We search 9 crystals of three elements for one with a mean nearest-neighbour distance of 2.1791 Å, within 0.0200 Å. Each candidate is calculated separately with MACE-MPA-0 in MACE. Known values of the mean atomic mass for the candidates:

```
candidate         mean atomic mass (u)
PtSiS (P2_13)                     85.1
TiAlCu2 (P4/mmm)                  50.5
Ti3GeO8 (Imm2)                    28.7
Si3SeO8 (C2)                      24.3
Ta3Ru3N4 (P4mm)                   90.2
Ta3NbC5 (Cm)                      77.3
YCuO2 (R-3m)                      46.1
HfTi5N6 (C2/m)                    41.8
ZrHfO4 (Pmmn)                     55.6
```

For crystals of three elements, those with a higher mean atomic mass mostly have a larger mean nearest-neighbour distance. We use this to choose the next candidate. The search begins with Si3SeO8. The result is 1.6441 Å. The value is below the target. We move to a higher mean atomic mass and try Ta3NbC5 (77.3 u), which gives 2.1784 Å. This crystal fits, and the search is done after two runs.